**Effect of biaxial strain in the (100) plane on the in-plane stress of SnPb2O4 (P4_2/mbc)**

At which biaxial strain in the (100) plane does the in-plane stress of SnPb2O4 (P4_2/mbc) reach 1.36 GPa, within 0.10 GPa? Calculations with PBE in VASP answer this. Values are available at -2.4, -1.2, +1.2 and +2.4 %. Other settings have no entries.

We start at -1.2 %. This gives -0.77 GPa.

The last value was too low. It is known that more stretching needs more tensile stress. The next run therefore uses +2.4 %, and the result is 1.35 GPa. This matches the target of 1.36 GPa within the tolerance. The search stops after two runs.